### Finding the biaxial strain in the (10-10) plane at which LaZnNi2 (P6_3/mmc) attains a chosen density

The aim here is to find at which biaxial strain in the (10-10) plane the density of LaZnNi2 (P6_3/mmc) comes to 8.15 g/cm³, within 0.02 g/cm³. I answer this with PBE calculations in VASP. Calculations can be carried out only at the following settings: -1.5, 0, +1.5 and +3 %.

I started the search at 0 %, which gave 8.02 g/cm³.

Given that stretching a crystal usually lowers its density, and that the value so far was too low, the appropriate next setting was −1.5 %. At this setting I found 8.15 g/cm³. With this value inside the tolerance, I stopped the search after two runs in total.